The search described below seeks the biaxial strain in the (001) plane at which Ta3Nb4VN8 (Cm) has a density of 10.362 g/cm³, within 0.040 g/cm³, with every run done with PBEsol in the unnamed plane-wave code. Runs are available at -2.4, -1.2, 0, +1.2 and +2.4 % and at no other settings, which means the setting in question can only be one of these.

Starting at -1.2 %, the calculation gives 10.963 g/cm³. It is known that stretching a crystal usually lowers its density. With the current value too high, this pointed the search toward +1.2 %, and the run there gave 10.559 g/cm³. From a straight line through the last two runs, the target should be reached at about +2.4 %. The next run is therefore made at +2.4 %, the nearest setting available, and gives 10.364 g/cm³. This satisfies the tolerance, and the search is complete.